### Search over strain along [100] under uniaxial stress for a target mean nearest-neighbour distance in AlGa3InN5 (Cm)

The strain along [100] under uniaxial stress is sought at which AlGa3InN5 (Cm) has a mean nearest-neighbour distance of 1.9472 Å (tolerance 0.0006 Å). Runs are done with SevenNet-l3i5+D3(BJ) in SevenNet 0.13.0. Calculations are restricted to the settings 0, +1, +2 and +3 %.

A first run at +3 % gives a value of 1.9600 Å. Status: the value is too high. It is known that stretching a crystal usually moves its atoms apart. Setting +2 % lies on the side this indicates, and its result is 1.9560 Å.

The last two runs, joined by a straight line, point to roughly -0.2 %. Run at 0 %: 1.9472 Å. This is within tolerance of the target, and the search ends.